Which of the crystals of four elements has the wanted formation energy

This entry looks for a formation energy of -2.1261 eV/atom, to within 0.0800 eV/atom, among 9 crystals of four elements, calculating one candidate at a time with PBEsol in GPAW. Earlier calculations already give the mean nearest-neighbour distance of every candidate, listed below.

| candidate | mean nearest-neighbour distance (Å) |
|---|---|
| ZrHfSn2O6 (R3m) | 2.06 |
| Ta2Nb2CN3 (I4/mmm) | 2.18 |
| Ga2InBiAs2 (P3m1) | 2.53 |
| CdSnH3F3 (Pmmm) | 1.94 |
| LaSc4InN6 (C2/m) | 2.19 |
| MnCdCu2Cl6 (R3) | 2.30 |
| ScNbN2Cl2 (P-6m2) | 2.12 |
| Ba3MgSn4O12 (Pmm2) | 2.14 |
| CuAgSnSe3 (Cm) | 2.45 |

Within crystals of four elements, earlier results mostly pair a larger mean nearest-neighbour distance with a higher formation energy. The selection follows this. First candidate: ZrHfSn2O6, with a formation energy of -2.5488 eV/atom. The result lies below the target, so the search moves to a larger mean nearest-neighbour distance. Ba3MgSn4O12, at 2.14 Å, gives -2.1716 eV/atom. Close enough to -2.1261 eV/atom. This crystal is the one, found after two runs.